The search concerns ScZnInO4 (R3m): which pressure gives a density of 5.355 g/cm³, within 0.010 g/cm³? It is carried out with PBE in CP2K. No settings other than 0, 2, 4 and 8 GPa are available for runs.

At 0 GPa, the first result is 5.220 g/cm³.

So far the result is too low. It is known that pressure raises the density. The next setting was therefore 4 GPa, which gave 5.362 g/cm³.

The target is reached within the tolerance, and the search is stopped.